Using VASP 6.6.1 with HSEsol, we calculate the minimum direct gap of 13 crystals with the zinc-blende structure, one at a time, until one reaches 2.18 eV within 0.20 eV. The geometries used here come from earlier relaxations with PBEsol. The candidates and their known mean atomic mass are as follows.

<table>
<tr><th>candidate</th><th>mean atomic mass (u)</th></tr>
<tr><td>BeS</td><td>21</td></tr>
<tr><td>BeSe</td><td>44</td></tr>
<tr><td>ZnSe</td><td>72</td></tr>
<tr><td>ZnO</td><td>41</td></tr>
<tr><td>GaN</td><td>42</td></tr>
<tr><td>PbSe</td><td>143</td></tr>
<tr><td>TiGe</td><td>60</td></tr>
<tr><td>BeTe</td><td>68</td></tr>
<tr><td>InP</td><td>73</td></tr>
<tr><td>HgS</td><td>116</td></tr>
<tr><td>AlAs</td><td>51</td></tr>
<tr><td>SiC</td><td>20</td></tr>
<tr><td>BSb</td><td>66</td></tr>
</table>

Earlier results for crystals with the zinc-blende structure show that those with a higher mean atomic mass mostly have a smaller minimum direct gap, which guides our choice among them.

Our first calculation, for TiGe, yields 0.64 eV. Since the value falls short, we try ZnO, whose mean atomic mass is lower at 41 u. It gives 2.29 eV. That matches the target of 2.18 eV, so this is the crystal sought.